**Search over share of In replaced by Al for a target band gap of InN (wurtzite)**

Using ABINIT with PBE, we change the share of In replaced by Al for InN (wurtzite) until its band gap lies within 0.1 eV of 0.3 eV. No setting other than 0, 25, 50, 75 and 100 % can be run.

A first calculation at 100 % yields 4.1 eV. The first run used an end setting of the range and its result was too high, so only settings on one side remain. The next is 50 %, which gives 1.1 eV. A straight line through the last two results points to roughly 37 %. We take 25 %, the nearest setting available, and get 0.3 eV. That meets the target 0.3 eV within the tolerance. Search complete after three runs.